Here's the question. At what shear strain between [11-20] and [1-100] does the minimum direct gap of In5As4P (R3m) reach 0.167 eV, within 0.005 eV? We answer it with r2SCAN calculations in VASP. The geometries here were relaxed with PBEsol first. These calculations used them as they were. We can't pick any setting we like. We can run at 0, +1.12, +2.25 and +3.38 %, and only there.

We start at 0 %. That gives 0.277 eV. The first run used the extreme setting. Its value came out too high. That leaves one direction. We try +2.25 % and get 0.201 eV.

A linear estimate from the last two runs says about +3.3 %. Closest available is +3.38 %. It gives 0.168 eV. That is within the tolerance. We stop here.